## The band gap of Si3Ge3N8 (C2) as a function of biaxial strain in the (010) plane

We look for the biaxial strain in the (010) plane that brings the band gap of Si3Ge3N8 (C2) to 2.63 eV, to within 0.02 eV, calculating with PBE in VASP 6.6.1. Only the settings -1, 0, +1 and +2 % were available for the calculations.

The first run, at 0 %, gives 2.74 eV.

This is too high, but a single point does not show the direction, so we make a second run at +1 %. The result is 2.64 eV.

Since the result now agrees with the target within the tolerance, no further runs are needed.